**ZnTe (zinc blende): the pressure required for a prescribed band gap**

We sought the pressure at which the band gap of ZnTe (zinc blende) reaches 1.61 eV, within 0.02 eV, using MS2 calculations in GPAW 26.7.0. Runs can be carried out only at 0, 1.5, 3 and 4.5 GPa, with no intermediate settings.

The first run, at 3 GPa, gives 1.85 eV.

With the value above the target and only one point available, we added a run at 0 GPa, which yields 1.61 eV.

This agrees with the target of 1.61 eV within the tolerance, and the search therefore ends here.